## Finding the strain along [100] under uniaxial stress that gives Si4GeSnN8 (Pm) a target minimum direct gap

Which strain along [100] under uniaxial stress brings the minimum direct gap of Si4GeSnN8 (Pm) to 2.576 eV, within 0.009 eV? The answer is sought with PBE in VASP 6.6.1. Calculations are available only at the following settings: -2.4, -1.2, 0, +1.2 and +2.4 %.

At −2.4 %, the result is 2.756 eV.

Starting at an extreme setting gave a value above the target. The remaining candidates therefore all lie on one side, and −1.2 % is tried next. The result is 2.744 eV.

The direction was right, the step too small. A run at 0 %, further on, gives 2.712 eV.

Continuing in the same direction, the run at +1.2 % yields 2.656 eV.

Drawing a straight line through the last two results puts the target near +2.9 %. At the nearest setting, +2.4 %, the result is 2.576 eV.

Here the result meets the tolerance, and the search ends.